# Finding a crystal with a given density among crystals that contain vanadium

The target is a density of 5.77 g/cm³, within 0.20 g/cm³. The candidates are 9 crystals that contain vanadium. Each is calculated in turn with PET-OMat-S in UPET.

We already know the mean atomic mass of every candidate. The table lists these values.

```
candidate,mean atomic mass (u)
GdV2Ge2 (I4/mmm),81
Nb3VN4 (Imm2),48
NaVCuN2 (P-4m2),33
VWO5 (I4mm),45
TaV2SiC2 (P3m1),56
VAlAg4O6 (F222),50
HfVCoSi2 (I-4m2),69
VFe7B4 (Cmm2),40
VWN2 (Pmn2_1),66
```

We limit the rule to crystals that contain vanadium. For these, earlier results show that a higher mean atomic mass mostly means a higher density. The next candidate is chosen accordingly.

The search begins with Nb3VN4. It gives 7.60 g/cm³. The result lies above the target. So we move to a lower mean atomic mass. NaVCuN2, with 33 u, gives 4.02 g/cm³. The last two results define a straight line. It reaches the target at a mean atomic mass of roughly 40 u. The nearest candidate left is VFe7B4, at 40 u, which gives 7.34 g/cm³. Result: no crystal found. According to the rule that guided the search, the mean atomic mass should fall between 33 u and 40 u. The untried candidates all lie outside this range. The nearest value came from VFe7B4, with 7.34 g/cm³. In total, three runs were made.